Choosing the thickness of a film with (001) faces that gives MgTe (rock salt) its target ionisation energy

Which thickness of a film with (001) faces gives MgTe (rock salt) an ionisation energy of 5.221 eV, within 0.001 eV? Runs with LDA in SIESTA settle this. The geometries used here come from relaxations with r2SCAN. The available settings are 9, 11.9, 14.9 and 17.9 Å. Runs cannot be performed anywhere else.

At 17.9 Å the result is 5.103 eV.

Since the first run was already at an end of the range and came out too low, all remaining settings lie on one side. 11.9 Å is next and gives 5.221 eV.

This falls within the tolerance, which ends the search.